**SrSe (rock salt): the share of Sr replaced by Ca needed for a target mean nearest-neighbour distance**

Target: a mean nearest-neighbour distance of 3.0888 Å, within 0.0070 Å, for SrSe (rock salt). Setting varied: share of Sr replaced by Ca. Method: PBEsol in VASP 6.6.1. No setting other than 0, 25, 75 and 100 % can be run.

Run one, at 25 %: 3.0660 Å.

Below the target, and with one run the way to go is unclear. The run at 75 % gives 2.9845 Å.

By a linear estimate the target lies at about 11 %. The run at 0 %, the nearest setting, gives 3.1022 Å.

No available setting reaches 3.0888 Å within tolerance. The target lies between the results for 0 % and 25 %, and 0 % is the closer, at 3.1022 Å. A linear estimate places the target at about 9 %.